We look for the share of Cl replaced by I that gives Cs2Ge2Br3Cl3 (Cm) a lattice parameter c of 11.180 Å, to within 0.001 Å. Each run is an LDA calculation in GPAW 26.7.0. Each run must use one of the listed settings. These are 0, 33.3, 66.7 and 100 %.

The first run, at 33.3 %, gives 10.618 Å.

The result is too low. One run says nothing about direction. So 100 % is tried. The result is 11.180 Å.

Close enough. The target of 11.180 Å is reached, and the search ends after two runs.